Using the unnamed code with PBEsol, we search for the pressure at which the volume per atom of NbMoN2 (P-6m2) equals 10.195 Å³ to within 0.010 Å³. For this question, results are available only for 0, 2.5, 5, 7.5 and 10 GPa.

A first run at 0 GPa gives a value of 10.269 Å³. We know that pressure lowers the volume per atom. With the current value too high, this points to 5 GPa as the next setting, and the run there gives 10.129 Å³. A linear estimate from the last two runs points to about 2.6 GPa. The nearest setting we can use is 2.5 GPa, and it gives 10.197 Å³. With this, the target of 10.195 Å³ is met within the tolerance, and we stop.